Goal of this workflow: a minimum direct gap of 3.24 eV (within 0.01 eV) for TaBi2SbO8 (Cm), reached by adjusting the biaxial strain in the (010) plane. Each run is a PBE calculation in VASP 6.6.1. Structure relaxation was done in an earlier step, using PBEsol. The set of settings that can be run is fixed to -0.75, 0, +0.75 and +1.5 %.

Our first setting is -0.75 %, which gives 3.07 eV.

With the first run at the end of the range already too low, every remaining candidate lies on one side. The workflow picks 0 % and obtains 3.10 eV.

Still short of the target after a step in the right direction. At +0.75 %, further along, the value is 3.16 eV.

A straight line through the last two runs reaches the target at about +1.75 %. The nearest available setting is +1.5 %, which gives 3.24 eV.

Since the value is within the tolerance, the workflow stops at this point.